Among 17 elemental crystals, we look for a longitudinal speed of sound of 5.9 km/s, give or take 0.2 km/s. The candidates are calculated one after another using r2SCAN in VASP 6.6.1. For each candidate, the mean nearest-neighbour distance is known from earlier calculations and appears below.

| candidate | mean nearest-neighbour distance (Å) |
|---|---|
| Pb (diamond) | 3.0084 |
| C (P4_32_12) | 1.5706 |
| Sc (hcp) | 3.2303 |
| Zr (P6/mmm) | 2.9917 |
| Ge (P4_2/mnm) | 2.4572 |
| Au (hcp) | 2.8868 |
| La (P6_3/mmc) | 3.7242 |
| Ni (hcp) | 2.4432 |
| Cu (fcc) | 2.5307 |
| Ge (Pm-3m) | 2.6764 |
| Rh (P6_3/mmc) | 2.6911 |
| Ru (fcc) | 2.6796 |
| Nb (Fd-3m) | 2.8624 |
| Ag (fcc) | 2.9031 |
| Co (hcp) | 2.4615 |
| Co (bcc) | 2.4237 |
| Pm (fcc) | 3.6553 |

We let earlier results for elemental crystals guide the choice. In those, the ones with a larger mean nearest-neighbour distance mostly have a lower longitudinal speed of sound. We start with Pb, whose longitudinal speed of sound comes out as 2.3 km/s. We need to go up, so we try a smaller mean nearest-neighbour distance: Co (hcp) at 2.4615 Å, which gives 5.9 km/s. That meets the target of 5.9 km/s, and this crystal is the one we were after.